Goal: an elastic constant C13 of 129.53 GPa, to within 5.00 GPa. The candidates are 11 crystals of space group P-6m2. PET-OMat-S calculations in UPET 0.3.1 are run for one at a time.

Earlier calculations give the volume per atom of each candidate. The table lists them.

| candidate | volume per atom (Å³) |
|---|---|
| TaNb4C5 | 11.72 |
| Co3Pt2Re3 | 13.64 |
| HfTaC2 | 13.90 |
| CoCu2Ag | 13.25 |
| Mn2CoCuSn2 | 15.42 |
| Y2Mn2N3Cl3 | 18.06 |
| Cr2AsP | 15.02 |
| CoNi2Pd | 12.12 |
| Co3SiGe | 12.53 |
| Al3Ru3W2 | 14.68 |
| ZrWB4 | 10.11 |

We can use a trend here. Earlier results for crystals of space group P-6m2 show that the elastic constant C13 is mostly lower where the volume per atom is larger. This points to the next candidate.

The first candidate is Y2Mn2N3Cl3. Its elastic constant C13 comes out at 15.20 GPa.

Too low. We move to a smaller volume per atom and pick CoCu2Ag (13.25 Å³). The result is 82.87 GPa.

That is too low. So a crystal with a smaller volume per atom comes next: CoNi2Pd, whose volume per atom is 12.12 Å³. It gives 117.34 GPa.

A straight line through the last two results puts the target at a volume per atom of about 11.72 Å³. Of those left, TaNb4C5 comes nearest, at 11.72 Å³. It gives 168.23 GPa.

After four runs, no match has turned up. The guiding rule, together with these results, places the wanted volume per atom between 11.72 Å³ and 12.12 Å³. No candidate left to try lies inside that window. Of all the crystals computed, CoNi2Pd came nearest, with 117.34 GPa.